We want the biaxial strain in the (010) plane at which the density of W3MoSi8 (P2/m) reaches 9.244 g/cm³, within 0.030 g/cm³. PBEsol calculations in the unnamed plane-wave code answer this. We restrict the search to the settings we can compute, which are -3.6, -2.4, -1.2 and 0 %.

At 0 % the calculation gives 9.048 g/cm³.

Our current result is too low. Because stretching a crystal usually lowers its density, we choose −1.2 % next. That run gives 9.230 g/cm³. The result is within the tolerance, so no further run is needed.